We are looking for a crystal with an elastic constant C11 of 296 GPa, within 9 GPa, among 11 crystals of space group R-3c. The elastic constant C11 of each candidate is calculated with MACE-MPA-0+D3(BJ) in MACE 0.3.16, one by one.

Earlier calculations already give the volume per atom of each candidate, as listed below.

```
candidate	volume per atom (Å³)
MgSiO3	10.6
LaAlO3	10.9
MgGeO3	11.0
AlInO3	10.0
ZnSe3C	20.4
Y2O3	14.7
ScInO3	12.5
Lu2O3	13.3
LiBiO3	12.2
Rb3AuO2	25.0
ZnCS3	16.9
```

The choice is guided by a pattern seen earlier in crystals of space group R-3c. Those whose volume per atom is larger mostly have a lower elastic constant C11.

The first candidate is ScInO3, with an elastic constant C11 of 251 GPa. The value lies below the target. A crystal with a smaller volume per atom should help, so MgSiO3 (10.6 Å³) is next, giving 259 GPa. That is too low, so the next pick has a smaller volume per atom: AlInO3, at 10.0 Å³. It gives 304 GPa. So this is the crystal we set out to find, and it took three runs to get there.